The aim was to find the share of Hf replaced by Ti at which the density of Hf3Si2 (P4/mbm) reached 5.882 g/cm³, within 0.300 g/cm³. This was determined by calculations with PBEsol in Quantum ESPRESSO 7.5. At no setting other than 0, 16.7, 50, 83.3 and 100 % was a run possible.

At 16.7 %, the starting point, the result was 10.150 g/cm³. With the result too high and no direction yet known, the next run was placed at 50 %. It gave 8.108 g/cm³. From the last two runs, a linear estimate placed the target at roughly 86 %. The nearest setting available was 83.3 %, which gave 5.766 g/cm³. This lay within the tolerance, and no further settings were tried.